The task is to find, among 12 crystals of two elements, one with a density of 3.7 g/cm³ (within 0.3 g/cm³). Candidates are calculated one by one using r2SCAN in VASP. For guidance, here is the known mean atomic mass of each candidate.

```json
[
  {"candidate": "InTe", "structure": "NiAs type", "mean atomic mass (u)": 121},
  {"candidate": "Si3C2", "structure": "Imm2", "mean atomic mass (u)": 22},
  {"candidate": "HgSe", "structure": "P3_121", "mean atomic mass (u)": 140},
  {"candidate": "V2O", "structure": "C222", "mean atomic mass (u)": 39},
  {"candidate": "GeO2", "structure": "C2/c", "mean atomic mass (u)": 35},
  {"candidate": "NbGe2", "structure": "P6_222", "mean atomic mass (u)": 79},
  {"candidate": "V2O5", "structure": "Pbam", "mean atomic mass (u)": 26},
  {"candidate": "Cr3Sn", "structure": "P6_3/mmc", "mean atomic mass (u)": 69},
  {"candidate": "AuRh3", "structure": "Cu3Au type", "mean atomic mass (u)": 126},
  {"candidate": "GaN", "structure": "NiAs type", "mean atomic mass (u)": 42},
  {"candidate": "Zn3Sb2", "structure": "P4_2/nmc", "mean atomic mass (u)": 88},
  {"candidate": "CoPd8", "structure": "I4/mmm", "mean atomic mass (u)": 101}
]
```

For crystals of two elements, the mean atomic mass and the density have mostly risen together in earlier results. So we pick candidates with that in mind.

First up is Zn3Sb2, with a density of 5.9 g/cm³. The last result sits above the target. Next comes Cr3Sn, with its lower mean atomic mass of 69 u, and it gives 8.1 g/cm³. With Cr3Sn the result moved further from the target, so the mean atomic mass is only a rough guide. We continue. Since the result is too high, we turn to V2O5, which has a lower mean atomic mass (26 u). It gives 3.2 g/cm³. The linear estimate is a mean atomic mass of about 30 u. GeO2, whose mean atomic mass is 35 u, comes nearest and gives 3.8 g/cm³. That fits the target of 3.7 g/cm³. The crystal is found after four runs.